This part looks for a crystal among 14 crystals of three elements whose minimum direct gap is 1.64 eV, with a tolerance of 0.20 eV. Candidates are calculated one after the other with PBE0@PBE, using GPAW. A separate method, PBE, was used to relax the crystal structures before these calculations were made.

The table below lists the known mean atomic mass for each of the candidates.

| candidate | structure | mean atomic mass (u) |
|---|---|---|
| AlGa2P3 | Cmc2_1 | 43.2 |
| NaBiS2 | R-3m | 74.0 |
| Zn3Te2Se | P6_3mc | 88.4 |
| CaBi2O4 | Cmcm | 74.6 |
| KTaO3 | R-3 | 53.6 |
| SiGeO4 | P-3m1 | 27.5 |
| LiZnP | half-Heusler | 34.4 |
| ZrGeO4 | P2_1/m | 38.0 |
| CdPb2Se3 | P-3m1 | 127.3 |
| ZrSiO4 | I4_1/a | 30.6 |
| CdZnS2 | R3m | 60.5 |
| Ga3AlN4 | Cm | 36.5 |
| Zn5HgTe6 | P3m1 | 107.8 |
| Sr3PbF8 | Pm-3m | 51.8 |

Among crystals of three elements, the minimum direct gap has mostly been found to decrease as the mean atomic mass becomes higher in earlier results, so this helped decide which candidate to try next. CaBi2O4 is calculated first, with a result of 2.94 eV. The value is too high. The next choice is therefore Zn5HgTe6, which has a higher mean atomic mass of 107.8 u, and its result is 1.78 eV. With this value inside the tolerance, this crystal is the one that was looked for.